This entry searches 8 crystals of space group P4/mmm that contain oxygen for one with an effective hole mass of 0.42 mₑ, within 0.03 mₑ. Candidates are calculated one by one with PBE in SIESTA 5.4.2. Structures were relaxed with r2SCAN before these calculations. Minimum direct gap for each candidate, from earlier calculations:

| candidate | minimum direct gap (eV) |
|---|---|
| HfSnSO2 | 0.708 |
| SrZrAl2O6 | 2.314 |
| Ba2TaInO6 | 1.958 |
| Ba2TiPbO6 | 1.139 |
| ScPb2SbO6 | 2.244 |
| KScHf2O6 | 2.133 |
| Ti2SnPbO6 | 1.275 |
| Sr3Hf2SnO9 | 3.260 |

The choice follows a trend seen in earlier results for crystals of space group P4/mmm that contain oxygen. There, a larger minimum direct gap mostly means a larger effective hole mass.

The first candidate is SrZrAl2O6. Its effective hole mass is 0.77 mₑ. That is too high. So the next candidate has a smaller minimum direct gap: Ba2TaInO6, with 1.958 eV. It gives 0.65 mₑ. The last two results, joined by a straight line, point to a minimum direct gap of about 1.276 eV. Ti2SnPbO6, at 1.275 eV, is the closest left. It gives 0.40 mₑ. This crystal meets the target. Done.